Which share of Zn replaced by Be gives ZnTe (zinc blende) the wanted Poisson's ratio

At which share of Zn replaced by Be does ZnTe (zinc blende) have a Poisson's ratio of 0.2800, within 0.0030? The calculations below, done with PBEsol in VASP, answer this. The setup allows runs at 0, 25, 50, 75 and 100 % and at no other settings.

I started at 0 %, which gives 0.2933.

With the first run at the limit of the range giving a value that was too high, every remaining setting lies on one side of it. Next in line was 50 %, which gave 0.2666.

The linear estimate from the last two runs is about 25 %. The closest setting available is 25 %, giving 0.2801.

That is close enough to 0.2800, so no further runs are needed.